The question here is at which biaxial strain in the (0001) plane the mean nearest-neighbour distance of LiAg5F6 (P-3m1) reaches 2.3500 Å, within 0.0008 Å. Calculations with PET-MAD-S 1.6 in UPET are used to answer it. Calculations can be run only at the following settings: -3, -2, -1 and 0 %.

We start at 0 %, which gives 2.3606 Å.

The value so far is too high. Since stretching a crystal usually moves its atoms apart, the next run moves to -2 %, which gives 2.3504 Å.

That is within the accepted range of the target, so the search finishes here.